For HfSnO4 (Cmmm), the biaxial strain in the (001) plane is varied until the volume per atom comes to 12.802 Å³, within 0.020 Å³. The calculations use PBEsol in SIESTA 5.4.2. No settings other than 0, +0.8, +1.6 and +2.4 % can be run.

Run 1, at 0 %: 12.516 Å³.

Stretching a crystal usually gives it more volume. With the value too low, +1.6 % is the next setting, and it yields 12.792 Å³.

That meets the target of 12.802 Å³. Search complete.